**SiC (zinc blende): finding the biaxial strain in the (110) plane that gives a chosen band gap**

We seek the biaxial strain in the (110) plane at which the band gap of SiC (zinc blende) comes to 2.696 eV, within 0.020 eV. Each run is a calculation with PBE0 in VASP 6.6.1. Before these calculations, the structures were relaxed with PBEsol. Only the settings -2.25, -1.5, -0.75 and 0 % can be computed.

At 0 %, the calculation yields 2.988 eV. The opening run sat at one end of the range of settings. Its value is too high. This leaves only the settings on one side. The search continues with -0.75 %, which yields 2.905 eV. The last two runs define a straight line. It meets the target at roughly -2.64 %, so the next run is at -2.25 %. The value is 2.684 eV. This lies within the tolerance. The search ends here.